**Identification of a crystal with a specified volume per atom among crystals of four elements**

Calculations with MACE-MPA-0 in MACE were run one candidate at a time to find which of 10 crystals of four elements gives a volume per atom of 11.30 Å³ within 0.60 Å³.

The candidates and their known mean atomic mass were as follows.

```
candidate	mean atomic mass (u)
In4SbAs2P (Pm)	95.2
NaLiCu2O4 (P-1)	27.6
ScCd2SbO6 (Fm-3m)	48.8
TiTaNb4N6 (P3m1)	57.0
AlGa2InAs4 (Cm)	72.6
KAuC2N2 (R-3)	48.0
MnAu2GeS4 (I-42m)	81.2
BaTiPb2O6 (P4mm)	69.6
Al3B2As3P2 (R3m)	38.9
Co2NiPtSi8 (C2/m)	49.7
```

The candidates were ordered using a trend found in earlier results for crystals of four elements: those with a higher mean atomic mass mostly had a larger volume per atom.

1. A first calculation for In4SbAs2P returned 30.43 Å³.
2. To bring the value down, a lower mean atomic mass was needed. NaLiCu2O4, at 27.6 u, was calculated and returned 11.08 Å³.

The requirement was met, and no further crystals were examined.